# Finding the biaxial strain in the (001) plane that gives TaCuS3 (Pnma) a chosen volume per atom

Using PET-OMat-S+D3(BJ) in UPET, we look for the biaxial strain in the (001) plane at which TaCuS3 (Pnma) has a volume per atom of 18.82 Å³, give or take 0.05 Å³. Only the settings -1.2, 0, +1.2 and +2.4 % can be used for runs.

We start at 0 % and obtain 18.93 Å³.

So far the result is too high, and stretching a crystal usually gives it more volume. The search therefore moves to −1.2 %, on the side that corrects this, and obtains 18.68 Å³. At this point the search has run out of settings to try. The results for −1.2 % and 0 %, which sit next to each other, lie on either side of 18.82 Å³, but both fall outside the tolerance. We report 0 % as the closest, with 18.93 Å³, and note that linear interpolation would place the target near −0.5 %.